# Screening crystals of four elements for a chosen mean nearest-neighbour distance

With PBEsol in Quantum ESPRESSO 7.5, the mean nearest-neighbour distance of 10 crystals of four elements is calculated in turn to find one within 0.020 Å of 1.677 Å. Known values of mean atomic mass for the candidates:

| candidate | structure | mean atomic mass (u) |
|---|---|---|
| NaLiTa2O6 | R3 | 48.8 |
| LiTaNCl | P-6m2 | 59.3 |
| ZrTi2Si3O12 | P1 | 25.7 |
| NiPd2PtSi2 | P-4m2 | 87.1 |
| Ti2GeSnO8 | P3 | 34.6 |
| Ga2InSbAs2 | Imm2 | 87.6 |
| AlGa2Cu3O6 | C2/m | 37.8 |
| La3Mn3Al2C2 | P-4m2 | 66.0 |
| ScZrCo4Si4 | Cmmm | 48.4 |
| Li2ZrWO6 | R3 | 38.5 |

The choice is guided by earlier results for crystals of four elements: where the mean atomic mass is higher, the mean nearest-neighbour distance is mostly larger as well.

Calculated first, Li2ZrWO6 gives 1.951 Å. The value is too high, so ZrTi2Si3O12 is tried next for its lower mean atomic mass of 25.7 u. It gives 1.682 Å. That meets the target of 1.677 Å, and the search stops after two runs.